Calculations with MACE-MPA-0 in MACE 0.3.16 are used to identify the pressure that brings the volume per atom of AlNi3 (Fm-3m) to 11.170 Å³, within 0.030 Å³. Calculations can be performed only at the following settings: 0, 3, 6 and 12 GPa.

At 0 GPa, the first run produces a value of 11.334 Å³. It is known that pressure lowers the volume per atom. As the value at this stage is too high, the search proceeds to 3 GPa, which gives 11.150 Å³. This value lies within the tolerance, and the search concludes.